**A target density among crystals that contain sodium**

Which of 11 crystals that contain sodium has a density of 3.582 g/cm³, within 0.200 g/cm³? To find out, I calculated the density with PBE in SIESTA 5.4.2 for one candidate after another.

Here are the candidates with their mean atomic mass, which I had before the search.

```
candidate      structure  mean atomic mass (u)
NaLiIr2O4           P2/m                    60
Na8InHg3Pb4        P-6m2                   108
Na4Mg2CS2         P4/mmm                    24
NaCdC12           P6/mmm                    20
Na2HfZnO4           C2/m                    44
NaBr           rock salt                    51
NaGeNO            Pca2_1                    31
NaH            rock salt                    12
NaTaO3               R3c                    50
NaAg2        cubic Laves                    80
Na2TaNbS6             R3                    51
```

In my earlier results for crystals that contain sodium, those with a higher mean atomic mass mostly also have a higher density. I used this to guide the choice, but only within crystals that contain sodium.

1. I calculated Na4Mg2CS2 first. The result was 1.920 g/cm³.
2. Since the result was too low, the next candidate needed a higher mean atomic mass. I chose Na2HfZnO4, with 44 u, and got 6.130 g/cm³.
3. The last two results place the target at a mean atomic mass of about 32 u on a straight line. Nearest among the remaining crystals is NaGeNO (31 u), which gave 3.820 g/cm³.

After three runs, I stopped the search without a match. Judging from the results so far and the rule that guided the search, the wanted crystal should have a mean atomic mass between 24 u and 31 u, but none of the untried candidates lies in that range. The closest result was that of NaGeNO, at 3.820 g/cm³.